Using PBEsol+DMFT in w2dynamics 1.1.5 on the bands of Quantum ESPRESSO 7.5, we calculate the maximum instantaneous d-shell moment of 11 crystals of space group P4/mmm one by one until one reaches 0.970 μB within 0.030 μB. Structures come from an earlier relaxation with r2SCAN. The calculations assume a paramagnet at 600 K.

Earlier calculations give the following maximum lasting d-shell moment for the candidates:

| candidate | max. lasting moment of a d shell (μB) |
|---|---|
| AlFe5Si4 | 0.1 |
| AlNi2Cu | 0.0 |
| Mn4Al5Co | 2.6 |
| NbAl5Rh4 | 0.1 |
| HfNbMo2N4 | 0.3 |
| MgZr2Ti | 0.1 |
| Al3Ni2Ag | 0.0 |
| Ti2AlW | 0.1 |
| TiAl3Ni2 | 0.3 |
| NiSiGe | 0.0 |
| Al4CoNi | 0.2 |

In earlier results for crystals of space group P4/mmm, the maximum instantaneous d-shell moment is mostly larger where the maximum lasting d-shell moment is larger. This is used to pick candidates.

1. Run 1, HfNbMo2N4: 1.688 μB.
2. The result is above the target, so the next candidate has a smaller maximum lasting d-shell moment. AlNi2Cu, at 0.0 μB, gives 0.961 μB.

With the target, 0.970 μB, met, this is the crystal sought. The search ends after two runs.